This section asks which thickness of a film with (010) faces gives CdSiN2 (Pna2_1) a mean nearest-neighbour distance of 1.852 Å, within 0.002 Å, and answers it with SevenNet-0 calculations in SevenNet. Calculations can be done at 6.7, 10, 13.3 and 16.7 Å and at no other setting.

The first value, obtained at 6.7 Å, is 1.830 Å.

A value that is too low at the outermost setting leaves a single direction open. The search therefore continues with 13.3 Å and obtains 1.863 Å.

The results at 6.7 Å and 13.3 Å enclose the target. The next run is therefore at 10 Å, between them, and yields 1.853 Å.

The result lies close enough to 1.852 Å, so the search stops after three runs.